# Target c-axis lattice thermal conductivity at 300 K for C (diamond) and the biaxial strain in the (001) plane that gets there

Aim: find the biaxial strain in the (001) plane at which C (diamond) has a c-axis lattice thermal conductivity at 300 K of 1847.24 W/(m K), within 40.00 W/(m K). The runs use PET-MAD-S 1.6 in UPET 0.3.1. Only -2, -1, +1 and +2 % are on offer as run settings.

A first calculation at +1 % comes out at 2053.52 W/(m K).

Too high so far. A second run at -2 % is needed to see which way to move. Result: 2666.21 W/(m K).

The last two runs, joined by a straight line, point to roughly +2.0 %. Running at +2 %, the nearest available, gives 1872.25 W/(m K).

That is near enough to 1847.24 W/(m K). Search finished after three runs.